This entry determines, by calculations with PBEsol in Quantum ESPRESSO, the pressure that brings the volume per atom of AgCl (rock salt) to 18.58 Å³ within 0.08 Å³. Only the settings 0, 2, 4 and 6 GPa may be used for the runs.

The first calculation, at 0 GPa, yields 20.22 Å³. The value so far is too high. Since pressure lowers the volume per atom, the next setting is 2 GPa, which gives 19.58 Å³. A linear estimate from the last two results places the target near 5.1 GPa. The closest setting that can be used is 6 GPa, which yields 18.58 Å³. That result lies within the tolerance, and the search is complete.